# Which of the crystals of space group R32 has the wanted volume per atom: work so far

Among 11 crystals of space group R32, we want one with a volume per atom of 17.0 Å³, accepting a deviation of up to 0.8 Å³. The candidates are run one by one with PBE in VASP 6.6.1.

The following table lists the mean atomic mass of each candidate, known before the search.

| candidate | mean atomic mass (u) |
|---|---|
| PtSeS3 | 74.0 |
| B3C2 | 11.3 |
| ScInS3 | 51.2 |
| Ti3S2 | 41.5 |
| Zr3Bi2F3 | 93.6 |
| HfTeSe5 | 100.1 |
| ZrNbTe3 | 113.4 |
| Sb | 121.8 |
| SiO2 | 20.0 |
| Bi4Te | 192.7 |
| Si3N2 | 22.5 |

Among crystals of space group R32, a higher mean atomic mass has mostly gone together with a larger volume per atom in earlier results. That trend helps decide which candidate to try next.

We started with Bi4Te, which gives 41.6 Å³. Too high. We therefore moved to a lower mean atomic mass and took ScInS3, with 51.2 u. It yields 25.1 Å³. Since the value is too high, we picked B3C2, which has a lower mean atomic mass of 11.3 u. The result is 6.2 Å³. Drawing a straight line through the last two results, we expect the target at a mean atomic mass of roughly 34.1 u. Ti3S2, with 41.5 u, is the nearest remaining candidate and gives 16.6 Å³. This crystal is the one we were looking for, so the search stops here.